# Adjusting the strain along [001] under uniaxial stress to bring Mg2GeSnN4 (Pc) to a target mean nearest-neighbour distance

The task is to find the strain along [001] under uniaxial stress for which the mean nearest-neighbour distance of Mg2GeSnN4 (Pc) equals 1.9483 Å, allowing 0.0006 Å. Runs are done with PBEsol in VASP 6.6.1. Only -2, -1, 0, +1 and +2 % can be run, and nothing else is available.

Starting at 0 % gives 1.9418 Å. +1 % next, because the value is too low and stretching a crystal usually moves its atoms apart. Result: 1.9449 Å. A straight line through the last two runs reaches the target at about +2.1 %. Nearest available setting is +2 %, which gives 1.9480 Å. This is close enough to 1.9483 Å, so the search ends here, after three runs.